At what pressure does the maximum zone-centre phonon frequency without LO shift of MgSiN2 (I-42d) come to 861.8 cm⁻¹, within 2.0 cm⁻¹? The runs below, done with PBE in VASP, answer this. Keep in mind that we can run it at 0, 2.5, 5 and 7.5 GPa, and at no other setting.

The first run, at 0 GPa, gave 850.5 cm⁻¹. Next comes 5 GPa, with a result of 873.8 cm⁻¹. The reason for this choice is that the first run, at an end of the available settings, gave a value that was too low, which leaves only one side open. Drawing a straight line through the last two results puts the target at roughly 2.4 GPa. The closest setting I could use was 2.5 GPa, and it gave 862.4 cm⁻¹. That meets the target within the tolerance, so there was no need to go further. In all, the search used three runs.